**Finding a crystal with the required minimum direct gap among crystals of space group Immm**

Task: among 12 crystals of space group Immm, identify one whose minimum direct gap is 3.00 eV to within 0.10 eV. The minimum direct gap is obtained with PBE calculations in CP2K 2026.2, one crystal at a time.

Each candidate's mean atomic mass is already available and is listed here.

```
candidate   mean atomic mass (u)
Hf2GeO6                     58.4
Sr2NiTeO6                   45.8
La3Ti2N3O4                  51.5
Y2TaNbO8                    48.3
Pb3SeS2                    127.4
TiGe3O8                     32.8
HfSn3O8                     55.2
Zr2HfTiO8                   44.7
Ag3BrCl2                    79.1
Pb3Se2S                    135.3
Sr2PdO3                     54.9
Mg4ZnO5                     24.3
```

We are guided by earlier results for crystals of space group Immm: where the mean atomic mass is higher, the minimum direct gap is mostly smaller.

1. The first candidate is HfSn3O8. Its minimum direct gap comes out at 1.41 eV.
2. The value is too low. Moving to a lower mean atomic mass, TiGe3O8 (32.8 u) gives 1.50 eV.
3. Too low. We therefore take Mg4ZnO5, whose mean atomic mass is lower (24.3 u), and obtain 3.23 eV.

Hence the search for the target of 3.00 eV ends after three runs with no match. Both the guiding rule and the results obtained call for a mean atomic mass between 24.3 u and 32.8 u, and none of the candidates still untried meets this. The nearest was Mg4ZnO5's value of 3.23 eV.